For a set of 11 crystals of four elements, the task is to find one with a maximum zone-centre phonon frequency without LO shift of 395.04 cm⁻¹, within 20.00 cm⁻¹. Candidates are calculated one by one with PET-OMat-S in UPET. Earlier calculations give the following values of volume per atom for the candidates.

| candidate | volume per atom (Å³) |
|---|---|
| ZrTi2Cr2N5 (R3m) | 9.742 |
| TiWSi2Ge2 (Amm2) | 14.807 |
| Nb2CoNi2Si4 (P3m1) | 14.715 |
| ZnCd2SeS2 (I-4m2) | 25.163 |
| VSi5SnC5 (Cm) | 12.118 |
| ScAl2GaN4 (I-4) | 11.878 |
| V4W4Si3Sn (P-43m) | 18.073 |
| AlGa2In3P6 (C2) | 23.510 |
| KNbCuN2 (P-4m2) | 17.524 |
| CrFePt2P2 (P-62m) | 14.116 |
| ScMn2BiO6 (R3) | 12.207 |

The next candidate was chosen using a trend from earlier results for crystals of four elements: a larger volume per atom mostly goes with a lower maximum zone-centre phonon frequency without LO shift.

The first candidate is ZnCd2SeS2, and its maximum zone-centre phonon frequency without LO shift comes out as 280.54 cm⁻¹. Too low, so a crystal with a smaller volume per atom is tried: AlGa2In3P6, at 23.510 Å³, which gives 396.24 cm⁻¹. This crystal meets the target within the tolerance, which ended the search after two runs.